Li2TaSbO6 (R3): pressure required for a target change in volume per atom

For Li2TaSbO6 (R3), the aim is a change in volume per atom of -7.3 %, within 0.3 %, by adjusting the pressure. Each run is calculated with PBE in VASP. Runs could be performed at 3, 6, 9 and 12 GPa and at no other settings.

The first run, at 6 GPa, gives -4.0 %.

The value is too high, but one run cannot show the direction. A second run at 12 GPa gives -7.4 %. This is close enough to the target, and two runs suffice.